# Searching among crystals of space group Imm2 for a target Debye temperature

Using MACE-MPA-0+D3(BJ) in MACE 0.3.16, we compute the Debye temperature of 13 crystals of space group Imm2 one by one until a candidate reaches 354.9 K within 10.0 K.

Earlier calculations provide the volume per atom of each candidate, listed in the following table.

| candidate | volume per atom (Å³) |
|---|---|
| LuYAl2O6 | 10.01 |
| Mg3Be2O5 | 9.63 |
| Al4GaP5 | 20.17 |
| Al4GaAs5 | 22.80 |
| Zr3Ge3N8 | 12.12 |
| Mg2Zn2SiSnO8 | 10.76 |
| Zn4CdTeSe4 | 24.98 |
| Al3In2As4P | 24.34 |
| YScInN3 | 12.76 |
| ScGa2N3 | 12.27 |
| TaNbN2 | 10.73 |
| LaYAl2O6 | 10.62 |
| Al3SbAs2 | 24.44 |

The choice of candidates follows a trend seen in earlier results for crystals of space group Imm2. In these, a larger volume per atom usually comes with a lower Debye temperature. YScInN3 comes first, with a calculated Debye temperature of 603.4 K. The value exceeds the target. We therefore choose Al3SbAs2, whose volume per atom is larger at 24.44 Å³, and obtain 321.9 K. From a straight line through the two most recent results, the target corresponds to a volume per atom of about 23.07 Å³. The closest remaining crystal is Al4GaAs5 (22.80 Å³), with a result of 349.0 K. This crystal is therefore the one we look for, and the search ends.